Finding the strain along [0001] under uniaxial stress at which MnSnSe3 (R3) has a desired maximum atomic spin moment

This study addressed the strain along [0001] under uniaxial stress required for a maximum atomic spin moment of 3.830 μB in MnSnSe3 (R3), within 0.005 μB. The maximum atomic spin moment was calculated with PBEsol using GPAW. All calculations used structures previously relaxed with PBE. Only the settings -2, -1, 0, +1 and +2 % were available for the calculations.

The first run, at 0 %, gave 3.878 μB. The value so far was too high, so a second calculation was performed at -2 % to determine the direction. This gave 3.828 μB.

The target of 3.830 μB was thus met within the tolerance, and no further runs were made. Interpolating between the runs gave about -1.92 % as the setting for exactly 3.830 μB.